## Which biaxial strain in the (10-10) plane gives Ga2In2As3P (P3m1) the mean nearest-neighbour distance we want

Here's the question. At what biaxial strain in the (10-10) plane does the mean nearest-neighbour distance of Ga2In2As3P (P3m1) reach 2.501 Å, within 0.001 Å? We answer it with GFN1-xTB calculations in tblite. Runs are possible at 0, +1, +2 and +3 %. That's the full list.

First run: 0 %. Result: 2.491 Å. The last value was too low. We know stretching a crystal usually moves its atoms apart. That tells us the side to search. +2 % is next, and it gives 2.511 Å.

The straight line through the last two results reaches the target near +1.0 %. So next is +1 %, the closest we have. That gives 2.501 Å. That is within the tolerance. We stop here.